Which of 9 films with (100) faces has an electron affinity of 2.970 eV, within 0.100 eV? The electron affinity is calculated with optB88-vdW in SIESTA 5.4.2, one candidate at a time. The structures were relaxed with a different method, PBE, before these calculations.

Earlier calculations give the band gap for each candidate, as listed below.

```
candidate      crystal structure    film  band gap (eV)
Cd5TeSe4(100)              I-4m2   4.5 Å            1.8
SiGeO4(100)                 Cmmm   9.2 Å            2.1
HfGeO4(100)                 Cmmm  13.1 Å            0.9
In2SbAs(100)               P-4m2  11.4 Å            0.4
BaLaGaO4(100)               I4mm   6.0 Å            1.1
NbVO4(100)                  Imm2   4.0 Å            0.3
Si2CN4(100)                 Aea2   5.5 Å            3.5
HfO2(100)               P4_2/nmc   7.2 Å            3.8
SrCaH4(100)               Pmn2_1   9.3 Å            3.4
```

For films with (100) faces, earlier results show that the electron affinity is mostly smaller where the band gap is larger. This helps in choosing which candidate to try.

The first candidate is In2SbAs(100). Its electron affinity comes out as 4.277 eV.

Since the value is too high, BaLaGaO4(100) is chosen next for its larger band gap, 1.1 eV. It gives 2.882 eV.

The result meets the target value 2.970 eV. This crystal is the one sought, found after two runs.